The aim was to find the biaxial strain in the (001) plane at which the strain normal to the plane of CuCrO2 (C2/m) reached 0.3 %, within 0.1 %. Each run was a PBEsol calculation in VASP. No runs were possible at settings other than -1, -0.5, +0.5 and +1 %.

At +0.5 %, the first result was −0.3 %.
The last value was too low. The next setting, −0.5 %, was taken from the side indicated by the fact that a crystal that is stretched in a plane usually gets thinner across it, and the run gave 0.3 %.
This met the target within the tolerance. In all, two runs were made.